## Screening films with (001) faces that contain nitrogen for a target ionisation energy

Which of 10 films with (001) faces that contain nitrogen has an ionisation energy of 3.231 eV, within 0.080 eV? The ionisation energy is calculated with PBE in Quantum ESPRESSO, one candidate at a time.

Earlier calculations give the mean nearest-neighbour distance of each candidate:

\begin{tabular}{lrrr}
\hline
candidate & crystal structure & film & mean nearest-neighbour distance (Å) \\
\hline
Nb3N5(001) & Cmcm & 5.2 Å & 1.9360 \\
Sc5PN4(001) & I4/m & 4.8 Å & 2.1616 \\
MgTiN2(001) & Pnma & 10.7 Å & 1.9627 \\
YN(001) & rock salt & 12.3 Å & 2.3758 \\
ScN(001) & rock salt & 4.5 Å & 2.1317 \\
Sc4InN5(001) & I4/m & 6.8 Å & 2.2087 \\
Sc2InN3(001) & Immm & 19.4 Å & 2.2004 \\
TaNO(001) & C2/m & 12.9 Å & 1.9468 \\
LuN(001) & rock salt & 11.8 Å & 2.3006 \\
Sc2AlN3(001) & Immm & 18.5 Å & 2.1078 \\
\hline
\end{tabular}

For films with (001) faces that contain nitrogen, a larger mean nearest-neighbour distance has mostly gone with a lower ionisation energy in earlier results. The choice is guided by that. Starting with Sc2AlN3(001) gives 3.378 eV. Since the result exceeds the target, ScN(001) follows, with a larger mean nearest-neighbour distance of 2.1317 Å, and yields 3.364 eV. Above target, so the search moves to a larger mean nearest-neighbour distance: Sc5PN4(001) at 2.1616 Å gives 4.244 eV. Contrary to the rule of thumb, Sc5PN4(001) takes the result away from the target, showing that mean nearest-neighbour distance is not the whole story. Searching continues. Since the result exceeds the target, YN(001) follows, with a larger mean nearest-neighbour distance of 2.3758 Å, and yields 3.206 eV. That matches the target of 3.231 eV, so this is the crystal the search was looking for. Total: four runs.